**Tuning the mean nearest-neighbour distance of AlIn2N3 (P-3m1) by adjusting the pressure**

Which pressure gives AlIn2N3 (P-3m1) a mean nearest-neighbour distance of 2.215 Å, within 0.001 Å? To find out, we ran PBE calculations in Quantum ESPRESSO 7.5 at several settings. We were able to run the calculations at 0, 2, 4 and 8 GPa, and at no other settings.

At 0 GPa, the starting point, the result is 2.223 Å. Because pressure usually brings the atoms closer together, a result that is too high tells us which side of the range to try next. We therefore choose 4 GPa and obtain 2.208 Å.

From a straight line through the latest two values, the target falls at roughly 2.1 GPa. Running the nearest setting, 2 GPa, gives 2.215 Å. Since this matches the target of 2.215 Å within the tolerance, no further runs are needed.